To see where the band gap of InBiSb2Te6 (single layer) comes to 0.28 eV within 0.02 eV, I varied the biaxial strain in its plane and calculated each case with PBEsol in GPAW. The settings available to me are -1.2, 0, +1.2 and +2.4 %, and nothing in between.

The first calculation was at 0 %. It came out at 0.33 eV.

That is too high, and from one run I couldn't tell which way to go, so I tried +1.2 % next. It gave 0.41 eV.

A straight line through the last two runs reaches the target at about −0.8 %. The nearest setting I could use was −1.2 %, and it gave 0.25 eV.

I ended without a setting that works. −1.2 % and 0 % are adjacent settings whose results bracket 0.28 eV, yet both miss the tolerance. −1.2 % comes closest at 0.25 eV, and interpolating linearly puts the target near −0.7 %.

For reference, this table lists every run from above in the order it was made.

```json
[
  {"strain (%)": 0, "band gap (eV)": 0.33},
  {"strain (%)": 1.2, "band gap (eV)": 0.41},
  {"strain (%)": -1.2, "band gap (eV)": 0.25}
]
```